**Strain along [100] under uniaxial stress required for a target volume per atom in YScN2 (P4/mmm)**

The question is which strain along [100] under uniaxial stress brings the volume per atom of YScN2 (P4/mmm) to 12.597 Å³, within 0.020 Å³. Calculations with PBEsol in Quantum ESPRESSO answer it. Runs are available only at -4.5, -3, -1.5 and 0 %.

Run 1 at 0 % yields 12.825 Å³.

The value is too high. Since stretching a crystal usually gives it more volume, the next setting is -1.5 %, which gives 12.709 Å³.

A straight line through the last two runs reaches the target at about -2.9 %. The nearest available setting, -3 %, gives 12.596 Å³.

The target is 12.597 Å³, and this result is within tolerance. The search ends after three runs.